**Locating a crystal of required ionisation energy among films that contain germanium**

The task is to find, among 12 films that contain germanium, one with an ionisation energy of 5.1 eV ± 0.1 eV. The candidates are calculated one after another with PBEsol in GPAW 26.7.0.

The mean nearest-neighbour distance of each candidate is known from earlier calculations and is listed below.

\begin{tabular}{lrrr}
\hline
candidate & crystal structure & film & mean nearest-neighbour distance (Å) \\
\hline
Ga2GeS(110) & I-42d & 15.8 Å & 2.417 \\
Al4GeO8(001) & C2/m & 22.7 Å & 1.801 \\
GeSnO4(001) & – & 8 Å, O at the surface & 1.886 \\
GePb3C2(11-20) & P3m1 & 5.9 Å & 2.178 \\
SiGeO4(010) & Cmmm & 15.3 Å & 1.809 \\
ZnGeN2(100) & Pna2\_1 & 13.6 Å & 1.870 \\
Si3GeC2(110) & C222\_1 & 9.1 Å & 2.006 \\
Cu2GeS3(010) & Cc & 16.7 Å & 2.240 \\
Si3Ge2C3(110) & Fmm2 & 4.7 Å & 1.890 \\
NaGeNO(100) & Pca2\_1 & 5.6 Å & 1.869 \\
SiGe2F(001) & – & 10 Å, H-capped, F at the surface & 2.047 \\
K3AuGe4(100) & Pmmn & 6.6 Å & 2.757 \\
\hline
\end{tabular}

For films that contain germanium, earlier results suggest that a larger mean nearest-neighbour distance usually comes with a lower ionisation energy, so the choice follows that trend.

First, K3AuGe4(100) is calculated, with an ionisation energy of 2.9 eV.

The result is below the target. The next candidate should have a smaller mean nearest-neighbour distance, and Cu2GeS3(010) (mean nearest-neighbour distance 2.240 Å) gives 5.1 eV.

The search ends here after two runs: this crystal meets the target.